This search looks for the biaxial strain in the (001) plane that brings the volume per atom of Ta3N5 (Imm2) to 11.8 Å³, to within 0.1 Å³, using r2SCAN in VASP. Runs are available at -3, -1.5, 0, +1.5 and +3 % and at no other settings.

At 0 %, the opening run comes out at 11.5 Å³.
So far the result is too low. Physics offers a guide here: stretching a crystal usually gives it more volume. Following that hint, the next run uses +1.5 % and yields 11.8 Å³.
That is within the tolerance, so the search ends there, after two runs.